At which share of Sn replaced by Hf does SiGeSn2O8 (Immm) reach a volume per atom of 10.49 Å³, within 0.01 Å³? We settle this with PBEsol calculations done in VASP. Only the settings 0, 25, 50, 75 and 100 % are available for runs.

The search begins at 50 %, with a result of 10.44 Å³. The value is below the target. With only one point we cannot yet see the direction, so the next run was at 25 %, giving 10.40 Å³.

Taking a straight line through the last two runs, we expect the target near 81 %. The run at 75 %, the nearest setting available, gives 10.47 Å³. A straight line through the last two runs reaches the target at about 89 %. The nearest setting available is 100 %, and it gives 10.50 Å³. The value is within the tolerance, and we stopped the search at this point, after four runs in total.